## Identification of a crystal with a target density among crystals that contain platinum

The aim was to find which of 16 crystals that contain platinum has a density of 7.9 g/cm³ to within 0.5 g/cm³. Candidates were calculated one after another with GPAW at the PBE level.

For each candidate, the mean atomic mass is already known and is given in the table below.

```
candidate    structure  mean atomic mass (u)
Cu3Pt             P2/m                 96.43
NiPtRu2Ge4          Pm                 93.30
Ti4PtSi3            Pm                 58.85
PdPtF8              C2                 45.35
CuPt3            P-6m2                162.20
Fe9PdPt2        P4/mmm                 83.27
CoNiPdPt          P4mm                104.78
Pd3Pt3Si2Ge        P-6                114.81
Fe6PtGe         P4/mmm                 75.35
FeNi4Pd2Pt        P4mm                 87.32
NiPt              R-3m                126.89
AlCu2Pt           R-3m                 87.29
NiPtRu2           Cmmm                113.98
Au5Pt3            P4mm                196.26
CoNi2PtSi4          Pm                 60.47
ZnPt5As         P4/mmm                159.39
```

Among crystals that contain platinum, a higher mean atomic mass has been found in earlier results to go mostly with a higher density, and the selection was guided accordingly.

Initially, CuPt3 was calculated, and its density was found to be 18.1 g/cm³. A crystal with a lower mean atomic mass was required, since the result was too high. For Ti4PtSi3, with 58.85 u, the calculation yielded 6.2 g/cm³. A straight line through the last two results put the target at a mean atomic mass of about 73.61 u. Of the candidates left, Fe6PtGe came nearest, at 75.35 u, and gave 10.0 g/cm³. Fitting a straight line to the last two results pointed to a mean atomic mass of about 66.23 u. Next was CoNi2PtSi4, with 60.47 u, the nearest available. Result: 7.7 g/cm³. Agreement within the tolerance was thereby obtained, and the search among the crystals was ended after four runs.